# Which of the crystals of space group P6_3/mmc that contain carbon meets the formation energy target

Using PBEsol in Quantum ESPRESSO, candidates from 13 crystals of space group P6_3/mmc that contain carbon are calculated in turn to find a formation energy of -0.3480 eV/atom, within 0.0600 eV/atom. The candidates, with volume per atom as known from earlier calculations:

```
candidate,volume per atom (Å³)
Ti2AlC,13.605
Ti2CS,12.081
MoC,10.206
NbMnC2,9.463
Ti2GaC,13.344
HfC,14.527
Cr2AlC,10.778
Ta3CrC2,12.469
Zr2CS,15.017
Ta3VC2,12.956
ReC2,9.433
Zr2Al3C4,11.835
Hf2CS,14.476
```

The choice follows earlier results for crystals of space group P6_3/mmc that contain carbon: those with a larger volume per atom mostly have a lower formation energy. The first candidate is Ti2AlC. Its formation energy comes out as -0.7698 eV/atom. To raise the result, the next crystal has a smaller volume per atom: Ta3VC2, at 12.956 Å³. Its calculation gives -0.3894 eV/atom. That matches the target of -0.3480 eV/atom within the tolerance. Search done after two runs.